The aim was to find the share of Zn replaced by Cd at which the lattice parameter b of BaZnSeO (Pm) reached 3.891 Å, within 0.002 Å. Calculations with r2SCAN in the unnamed plane-wave code were used to answer this. Calculations could be carried out only at 0, 50, 75 and 100 %.

The first run, at 50 %, gave 3.837 Å. As the value fell short of the target and one run could not show the direction, a second run was made at 0 %. It returned 3.817 Å. The previous step moved away from the target, so the search turned to 75 %, on the other side. This gave 3.890 Å. This was within the tolerance of the target, and the search ended after three runs.